I look for the biaxial strain in the (100) plane at which the maximum atomic spin moment of HfMn3Fe3SiGe5 (P2) comes to 1.72 μB, within 0.01 μB, using PBEsol in the unnamed plane-wave code. The available settings are -1.6, -0.8, 0, +0.8 and +1.6 %, and I have no runs between them.

The first run, at 0 %, gives 1.78 μB. Too high so far. Since a single run does not fix the direction, I run at −0.8 % as well and get 1.74 μB. The last step went the right way but not far enough, so I go on to −1.6 %. It gives 1.72 μB. This falls within the tolerance, so I ended the search.